For Y2ScAlN4 (C2/m), the strain along [010] under uniaxial stress is to be found at which the volume per atom equals 12.111 Å³ to within 0.008 Å³. The question is answered by calculations with PBEsol, using Quantum ESPRESSO. No settings other than -1, 0, +1 and +2 % were considered in the calculations.

The first run, at 0 %, gives 12.058 Å³.

The next run used +1 %, which gave 12.113 Å³. This setting was chosen on the side indicated by physics, since stretching a crystal usually gives it more volume and the preceding value was too low.

This value lies within the tolerance, so the search was concluded after two runs.